In this exercise we ask at which pressure the lattice parameter a of ZrHfBr3Cl3 (P31m) reaches 6.3002 Å, within 0.0100 Å. We answer it with PBE+D3(BJ) calculations in VASP. The available settings are limited to 0, 0.5, 1, 1.5 and 2 GPa.

Run one is at 1.5 GPa and yields 6.3521 Å. The current value is too high, and pressure usually shortens the lattice parameters. Both together point to 2 GPa as the next setting. Running it gives 6.3001 Å. That is close enough to the target of 6.3002 Å, and we can stop.